# Locating the volume per atom at which Tl (Pm-3m) attains a given pressure

At which volume per atom does the pressure of Tl (Pm-3m) come to -1.2 GPa, to within 0.1 GPa? This question is addressed through RPBE calculations carried out in the unnamed plane-wave code. Runs are possible at 34.171, 35.656, 37.142, 38.627, 40.113 and 41.599 Å³ and at no other settings.

The initial run was made at 40.113 Å³ and produced -1.0 GPa. Because a smaller volume means a higher pressure, a value that is too high indicates which side of the range to pursue. The run at 41.599 Å³ was chosen on that basis and yields -1.3 GPa. The tolerance is met, and the search is accordingly closed.